Task: find which of 10 crystals that contain lead had a minimum optical phonon frequency of 79.93 cm⁻¹, within 3.00 cm⁻¹. The minimum optical phonon frequency was calculated with GFN1-xTB in tblite, one candidate at a time. Earlier calculations had given the mean nearest-neighbour distance for every candidate. These values are listed below.

| candidate | structure | mean nearest-neighbour distance (Å) |
|---|---|---|
| Ru3PbO8 | Cmmm | 1.9513 |
| CdPb5Se6 | C2/m | 2.9108 |
| Ge4Sn3Pb | Amm2 | 2.6551 |
| Si3Ge3PbC | P3m1 | 2.2848 |
| Si4GePbN8 | I-4 | 1.7899 |
| Si6GePb | P3m1 | 2.4589 |
| Ge7Pb | I-42m | 2.5331 |
| Ge11Pb | P3m1 | 2.5236 |
| Ge7Pb | P3m1 | 2.5260 |
| Si5PbN8 | Pm | 1.7810 |

The next candidate was chosen using earlier results for crystals that contain lead, in which a larger mean nearest-neighbour distance mostly came with a lower minimum optical phonon frequency.

First candidate: Si6GePb. Its minimum optical phonon frequency came out as 34.94 cm⁻¹. Too low, so a crystal with a smaller mean nearest-neighbour distance was taken next: Si4GePbN8 (mean nearest-neighbour distance 1.7899 Å). It gave 112.49 cm⁻¹. From a straight line through the last two points, the target lay at a mean nearest-neighbour distance of about 2.0708 Å. Ru3PbO8, at 1.9513 Å, was the closest match left, and it gave 105.47 cm⁻¹. The last result was above the target. Next was Si3Ge3PbC, chosen for its larger mean nearest-neighbour distance of 2.2848 Å, and it gave 42.35 cm⁻¹. Stopped the search after four runs. The results and the search rule placed the mean nearest-neighbour distance of the wanted crystal between 1.9513 Å and 2.2848 Å. No remaining candidate had a mean nearest-neighbour distance in that range. The closest was Ru3PbO8, with 105.47 cm⁻¹.